Calculations with PBE+D3(BJ) in the unnamed plane-wave code are used to find out which share of S replaced by Se brings the band gap of Sb4Te3S3 (Cm) to 0.168 eV, to within 0.006 eV. No settings other than 0, 33.3, 83.3 and 100 % can be used in the calculations.

At 100 %, the first calculation gives 0.149 eV. Since the first result was too low and it came from the setting at the very end of the range, the search had to move in the only direction left. This led to 83.3 %, which gave 0.164 eV. Since this lies within the tolerance, no further runs are needed.